Our task is to find, among 14 crystals of space group R-3m, a crystal with an effective electron mass of 0.422 mₑ, within 0.020 mₑ. Each candidate gets its own PBE calculation in FLEUR. The geometry comes from another method: we relax each crystal structure with PBEsol before computing anything else. Here is the band gap for each candidate, taken from earlier calculations.

```
candidate,band gap (eV)
ZnSiN2,2.3
NaCrSe2,0.9
MgPbS2,0.8
CaZnTe2,0.4
Mg6As3P,0.7
SrPbF4,4.6
LiSbTe2,0.7
KInS2,2.1
Mg2ZnCdSe4,0.5
Mg6AsP3,0.6
LiSbS2,1.0
CuScO2,2.2
InAlN2,2.0
ZnGeN2,0.8
```

Among crystals of space group R-3m, a larger band gap mostly goes with a larger effective electron mass, judging by earlier results. That guides our choice here.

1. We start with Mg6As3P, and its effective electron mass comes out at 0.105 mₑ.
2. Since we're below the target, we try ZnSiN2, with its larger band gap of 2.3 eV. It gives 0.430 mₑ.

So ZnSiN2 is our answer, with 0.430 mₑ. It takes two runs to get there.